Goal: find the strain along [001] under uniaxial stress that brings the transverse strain of AlRu (CsCl type) to −0.513 % within 0.050 %, using PBE calculations in CP2K. Only the following settings can be run: -1.6, -0.8, +0.8 and +1.6 %.

At −0.8 % the result is 0.253 %. It is known that a crystal that is stretched in one direction usually shrinks across it. The value I have is too high, so I stepped to +1.6 % on the appropriate side and obtained −0.484 %. This is close enough to the target of −0.513 %, and the search ends after two runs.